**Selecting from crystals that contain phosphorus by Young's modulus**

The question is which of 15 crystals that contain phosphorus has a Young's modulus of 108 GPa, within 3 GPa. The Young's modulus is calculated for one candidate at a time with MACE-MPA-0+D3(BJ) in MACE 0.3.16.

The table below lists the mean nearest-neighbour distance of each candidate, as obtained in earlier calculations.

| candidate | mean nearest-neighbour distance (Å) |
|---|---|
| Al6GaP7 (R3m) | 2.36 |
| Al2PN (P3m1) | 2.03 |
| In3As2P (Cmc2_1) | 2.58 |
| K2Hg2SbP (P-6m2) | 2.96 |
| GaP3O9 (Cc) | 1.55 |
| B4P3N (P-43m) | 1.82 |
| GaBP2 (P3m1) | 2.06 |
| P2Te2Se (R-3m) | 2.69 |
| P8TeSe11 (P1) | 2.31 |
| Al2GaAs2P (Cm) | 2.39 |
| In3SbP2 (Cc) | 2.59 |
| GaB3PN3 (Pmm2) | 1.54 |
| Al3AsP2 (Cc) | 2.37 |
| BaYbPI (R3m) | 3.07 |
| Al2In2As3P (Pmm2) | 2.46 |

For crystals that contain phosphorus, the Young's modulus is mostly lower where the mean nearest-neighbour distance is larger, according to earlier results. This relation informs the selection.

The first crystal taken up is K2Hg2SbP, and its Young's modulus is found to be 40 GPa. The result lies below the target. Moving to a smaller mean nearest-neighbour distance, the next candidate is Al6GaP7 (2.36 Å), which gives 113 GPa. Joining the last two results by a straight line places the target near a mean nearest-neighbour distance of 2.40 Å. Among the candidates left, Al2GaAs2P (2.39 Å) is the closest, and its calculation yields 102 GPa. Because the result lies below the target, the choice falls on a crystal with a smaller mean nearest-neighbour distance, namely Al3AsP2 (2.37 Å). The calculated value is 109 GPa. The crystal thus meets the target of 108 GPa, and the search concludes.